Searching over the biaxial strain in the (001) plane for a wanted mean nearest-neighbour distance in SnPbO2 (Cmc2_1)

The question is at what biaxial strain in the (001) plane the mean nearest-neighbour distance of SnPbO2 (Cmc2_1) equals 2.201 Å, give or take 0.001 Å. Each run is a vdW-DF-C09 calculation in SIESTA. Keep in mind that runs are restricted to 0, +1.5, +3 and +4.5 %.

At 0 %, the result is 2.214 Å.

We started at the end of the range, and the result came out too high. That leaves settings on one side only. Next is +1.5 %, which gives 2.207 Å.

The linear estimate from the last two runs is about +2.8 %. The closest available setting is +3 %, and it gives 2.201 Å.

That is within the tolerance, so the search stops here.